For InSbSe3 (R3m), the question is which biaxial strain in the (0001) plane gives a strain normal to the plane of -1.58 % within 0.20 %. Each run is an r2SCAN+D3(BJ) calculation in VASP. Calculations are available only at -1.5, -0.75, +0.75 and +1.5 %.

At +0.75 %, the starting point, the result is -0.77 %. The last result is too high. As a crystal that is stretched in a plane usually gets thinner across it, the next candidate is +1.5 %, whose run gives -1.56 %. This satisfies the tolerance. No more settings are tried.